**Strain along [010] under uniaxial stress as a control parameter for the density of HfTiSi2 (Pmc2_1)**

The aim was to identify the strain along [010] under uniaxial stress at which HfTiSi2 (Pmc2_1) has a density of 7.41 g/cm³, within 0.01 g/cm³. To this end, MACE-MPA-0 calculations were carried out with MACE. Runs can be performed only at the settings -3, -2, -1 and 0 %, and no intermediate values are accessible.

The first calculation, performed at -1 %, yielded 7.37 g/cm³. The value obtained so far was too low. Since stretching a crystal usually lowers its density, the search moved to -2 %, which gave 7.41 g/cm³. This result agrees with the target within the tolerance, so that no further runs were required.